Selection of a crystal with a target density from crystals that contain arsenic

Calculations with GFN1-xTB in tblite 0.8.0 are used to identify which of 17 crystals that contain arsenic has a density of 5.105 g/cm³, within 0.080 g/cm³. The candidates are treated one at a time. For all candidates, the mean atomic mass is available beforehand. The values are as follows.

| candidate | structure | mean atomic mass (u) |
|---|---|---|
| Al4AsP3 | P6_3mc | 34 |
| AlGaIn4As2P4 | C222 | 69 |
| GaAlAs2 | P4/mmm | 62 |
| Al2In2AsP3 | Cm | 56 |
| In4As2PN | P-42m | 82 |
| In3BAs2P2 | Cm | 71 |
| Al8As7P | Pmm2 | 48 |
| In6As5N | P3m1 | 90 |
| Ga3AlAs4 | Amm2 | 67 |
| In2AsP | Ama2 | 84 |
| Al5InAs4P2 | Pmm2 | 51 |
| AlGa5As6 | P3m1 | 69 |
| Al2Ga5As5P2 | R3m | 60 |
| B2AsN | Pm | 28 |
| Al2Ga2InAs2P3 | Cm | 55 |
| Ga4As2PN | Cm | 59 |
| Al5Ga2As6P | Cm | 54 |

Within crystals that contain arsenic, earlier results show a higher density mostly accompanying a higher mean atomic mass, which guides the selection.

The first crystal calculated is B2AsN, with the result 4.630 g/cm³. This is too low, so a crystal with a higher mean atomic mass is taken next: Al4AsP3, whose mean atomic mass is 34 u. It gives 2.671 g/cm³. For Al4AsP3, the result deviates further from the target, which the rule of thumb does not predict. Factors other than the mean atomic mass evidently contribute, and the search continues. As the value falls short of the target, the next candidate is chosen with a higher mean atomic mass. This is In2AsP (84 u), which yields 5.113 g/cm³. Having reached the target after three runs, the search ends with this crystal.